This search asks which of 11 crystals of three elements reaches a density of 6.18 g/cm³, within 0.30 g/cm³. The density is computed for a single candidate at each step, with r2SCAN in VASP 6.6.1. Here are the candidates together with their known mean atomic mass.

```
candidate          mean atomic mass (u)
Ti3Ta2Ru5 (P2/m)                 101.09
SrAsH (R3m)                       54.52
WSiC2 (P-4m2)                     58.99
SrGeO3 (P6_3mc)                   41.65
Hf5CN4 (I4/m)                     96.05
CuAg2Sn (Pmmn)                    99.50
Ag2CO3 (C2/m)                     45.96
CoNi3Si2 (Pmc2_1)                 48.53
Hf2SN2 (Immm)                     83.41
La2AsN (P4/mmm)                   91.69
Mg2ZnN2 (P-3m1)                   28.40
```

We let earlier results for crystals of three elements guide the choice. In those, the ones with a higher mean atomic mass mostly have a higher density.

First up is SrGeO3. Its density is 5.25 g/cm³.

We need to go up, so we try a higher mean atomic mass: CoNi3Si2 at 48.53 u, which gives 7.62 g/cm³.

A straight line through the last two results puts the target at a mean atomic mass of about 44.35 u. Of the crystals left, Ag2CO3 comes nearest, at 45.96 u, and gives 5.98 g/cm³.

That matches the target of 6.18 g/cm³, so this is the crystal we were looking for, found after three runs.